For TaRu2W (Pmmm), the pressure is adjusted until the change in volume per atom comes to -1.83 %, within 0.20 %. The change in volume per atom is calculated with PET-OMat-S in UPET. Runs are available only at 5, 10, 15 and 20 GPa.

Starting at 10 GPa, the calculation gives -3.47 %.

The value falls short of the target. With only one run the direction is unclear. At 5 GPa, the second run gives -1.81 %.

No further runs are needed. The tolerance is met.